Which of 10 crystals of space group Amm2 that contain antimony has a density of 6.0 g/cm³, within 0.1 g/cm³? To find out, the density was calculated for one candidate after another with PBEsol in VASP 6.6.1. The table below gives the mean atomic mass of every candidate, which was known beforehand.

| candidate | mean atomic mass (u) |
|---|---|
| Ga4Sb3As | 89.9 |
| GaB3Sb4 | 73.6 |
| Al3InSb4 | 85.4 |
| In5Au3Sn3Sb | 136.9 |
| GaIn3Sb3N | 99.2 |
| In5Cu3Sn3Sb | 103.6 |
| In5Ag3Sn3Sb | 114.6 |
| Ba2NbSbO6 | 58.5 |
| GaIn3Sb3As | 106.8 |
| Al4SbP3 | 40.3 |

In earlier results for crystals of space group Amm2 that contain antimony, the mean atomic mass and the density mostly rise together, with a higher mean atomic mass going with a higher density, and this guided the choice.

The search started with In5Cu3Sn3Sb, giving a density of 7.4 g/cm³.

Since the result is too high, I moved to GaB3Sb4, whose mean atomic mass is lower at 73.6 u, and this gives 6.0 g/cm³.

This is close enough to 6.0 g/cm³ to meet the tolerance, so this crystal is the one that was wanted.